Which of these 9 crystals of three elements has an electronic permittivity of 3.1, to within 0.2? To find out, we calculate the electronic permittivity for one candidate at a time, using PBE in VASP. The following table gives one value per candidate: its band gap, as found in earlier calculations.

```
candidate        band gap (eV)
Mg3PN (Pnma)               1.6
NbBiO4 (P2/c)              2.3
CsBiF6 (R-3)               2.9
HfTi3O8 (P2)               2.7
Mg2SeS (P4/mmm)            2.1
Cs4IBr3 (Im-3m)            4.0
InBO3 (R-3c)               2.6
Si2GeN4 (I-42d)            3.1
NbPO5 (P4/nmm)             3.3
```

Earlier calculations on crystals of three elements show a trend that guides our choice: crystals of this kind with a larger band gap mostly have a lower electronic permittivity.

To begin, we calculate NbBiO4 and obtain an electronic permittivity of 6.8.

To bring the value down, a crystal with a larger band gap is needed. NbPO5, with a band gap of 3.3 eV, gives 4.0.

The result is above the target. Moving to a larger band gap leads to Cs4IBr3, whose band gap is 4.0 eV. The calculation gives 3.0.

That is within the tolerance, which means we have found the crystal we wanted.